The biaxial strain in the (0001) plane at which the volume per atom of MnFe2Ni9 (P-3m1) reaches 10.88 Å³, within 0.05 Å³, is sought by calculations with PBEsol in VASP 6.6.1. No settings other than -3, -1.5, 0, +1.5 and +3 % were considered in the runs.

At 0 %, the first run yields 10.68 Å³. The result is too low, and stretching a crystal usually gives it more volume. The next setting is therefore +1.5 %, for which 10.91 Å³ is obtained. This result lies within the tolerance, so no further runs are made.